This section searches 12 crystals that contain nitrogen for a band gap of 5.1 eV, with a tolerance of 0.1 eV. We compute the band gap of one candidate after another with PBE0@PBE in GPAW. All structures enter these calculations after a prior relaxation with PBE.

We know the mean atomic mass of all candidates in advance, as the table below shows.

```
candidate        mean atomic mass (u)
SiGeN2O (Cm)                       29
Zr3Ge3N8 (C2)                      43
AlGa5N6 (R3)                       38
AlGa2P2N (Cm)                      40
HfAlN2F (P-6m2)                    50
SnPN3 (Amm2)                       38
Zr2SnN4 (Imma)                     51
HfSi4GeN8 (I-4)                    34
LaIn2N3 (P-3m1)                    68
Si3Ge3N8 (R3)                      30
AlGa5N6 (P31m)                     38
Mg7SiN6 (Ibam)                     20
```

The choice of the next candidate follows a trend seen in earlier results for crystals that contain nitrogen: a higher mean atomic mass mostly comes with a smaller band gap.

The search starts with LaIn2N3. Its band gap is 1.7 eV.

Since the result falls short of the target, the next candidate has a lower mean atomic mass. We take Si3Ge3N8 (30 u) and find 5.1 eV.

The crystal therefore satisfies the condition, and the search stops here.